Which of 14 films that contain magnesium has an electron affinity of 1.8 eV, within 0.1 eV? We calculated the electron affinity with HSE03 in VASP 6.6.1, one candidate at a time. All structures were first relaxed with PBEsol.

The table below lists the band gap of each candidate from earlier calculations.

| candidate | crystal structure | film | band gap (eV) |
|---|---|---|---|
| Mg3Bi2(11-20) | P-3m1 | 4.7 Å | 1.3 |
| MgTiO3(0001) | R-3 | 18.5 Å | 5.0 |
| MgGeN2(100) | Pna2_1 | 8.3 Å | 2.3 |
| SrMgTi2O6(0001) | – | 9 Å, Sr at the surface | 3.2 |
| MgTi2GeO6(0001) | – | 9 Å, Ge at the surface | 3.3 |
| YbMg2Sb2(0001) | P-3m1 | 7.4 Å | 1.9 |
| MgZnHgTe3(100) | Imm2 | 11.2 Å | 1.8 |
| Mg4CdS5(100) | I-4m2 | 6.0 Å | 3.4 |
| MgO(001) | rock salt | 10.5 Å | 4.7 |
| Mg2BrCl3(11-20) | P-6m2 | 8.6 Å | 4.1 |
| MgHg2SeS2(100) | I-4m2 | 4.2 Å | 2.2 |
| MgTi2SnO6(0001) | – | 9 Å, Sn at the surface | 3.8 |
| Mg2SeS(11-20) | R-3m | 9.4 Å | 1.8 |
| MgZn3O4(11-20) | P3m1 | 8.1 Å | 3.1 |

The choice of candidates followed a trend from earlier results for films that contain magnesium. In these, the electron affinity mostly falls as the band gap rises.

Mg4CdS5(100) was calculated first. It gives 3.1 eV. The result exceeds the target. MgTiO3(0001), with its larger band gap of 5.0 eV, gives 1.9 eV. The result lies within the tolerance. This crystal is the one sought for a target of 1.8 eV, found after two runs.